Search over strain along [001] under uniaxial stress for the mean nearest-neighbour distance of BaMnBiP (I4/mmm)

The question was at which strain along [001] under uniaxial stress the mean nearest-neighbour distance of BaMnBiP (I4/mmm) reached 2.875 Å, within 0.001 Å. It was answered with PBE calculations in VASP 6.6.1. Runs were available for -4.5, -3, -1.5 and 0 %, and only for these.

A first run was made at 0 %. It gave 2.887 Å.

The value so far was too high. Because stretching a crystal usually moves its atoms apart, the next run used -3 %, which gave 2.880 Å.

The straight line through the last two points crossed the target at about -5.1 %. At -4.5 %, the nearest setting, the result was 2.875 Å.

At -4.5 % the value was 2.875 Å, close enough to 2.875 Å to end the search.

The following table records every run in the order it was made.

```
strain (%),mean nearest-neighbour distance (Å)
0,2.887
-3,2.880
-4.5,2.875
```